Problem: find the biaxial strain in the (0001) plane for which the calculated mean nearest-neighbour distance of NbWMo (P3m1) lies within 0.003 Å of 2.743 Å. Method: PBEsol, in VASP. Only the following settings are available for runs: -3, -2, -1 and 0 %.

A first calculation at −1 % yields 2.723 Å. Here stretching a crystal usually moves its atoms apart. With the value so far too low, that places the next run at 0 %, and the result there is 2.743 Å. We have reached the target of 2.743 Å within the tolerance, which ends the search.